# Which share of S replaced by Te gives CaS (rock salt) the wanted shear modulus

Runs with PBEsol in Quantum ESPRESSO 7.5 are used to locate the share of S replaced by Te at which the shear modulus of CaS (rock salt) equals 26 GPa, within 1 GPa. Settings that can be run are limited to 0, 25, 50 and 100 %.

Starting at 50 %, the result is 31 GPa.

Result too high, direction unknown from one point. Run at 100 % gives 26 GPa. The target was 26 GPa, and this result is within tolerance. Done.